To find the pressure at which Ba3ZnP2O (P4/mmm) has a volume per atom of 29.059 Å³, within 0.100 Å³, a series of PBEsol calculations was run in VASP. Only the settings 0, 1.5, 3 and 4.5 GPa were available for the runs.

A first calculation at 0 GPa returns 30.136 Å³. At this point the result is too high. It is known that pressure lowers the volume per atom. This points the search toward 1.5 GPa, where the value is 29.047 Å³. This is within the tolerance of the target, so the search ends here.